**Target Fermi velocity for Cu (hcp): a search over biaxial strain in the (0001) plane**

At which biaxial strain in the (0001) plane does the Fermi velocity of Cu (hcp) come to 9.993 ×10⁵ m/s, within 0.006 ×10⁵ m/s? Calculations with LDA (VWN), run in FLEUR, are used to settle this. Before these calculations, the crystal structures had been relaxed with a different method, PBEsol. The available settings are -1.6, -0.8, 0, +0.8 and +1.6 %, and runs at any other setting are not possible.

The first run, at -0.8 %, gives 10.067 ×10⁵ m/s.

This is too high, and a single run does not show which way the setting should move, so a second run follows at -1.6 %. It gives 10.114 ×10⁵ m/s.

The linear estimate from the last two runs is about +0.46 %. Taking the nearest available setting, +0.8 %, the calculation gives 10.008 ×10⁵ m/s.

Continuing in the same direction, which proved correct but insufficient, the run at +1.6 % yields 9.994 ×10⁵ m/s.

The result is within the tolerance, so the workflow accepts it and stops the search.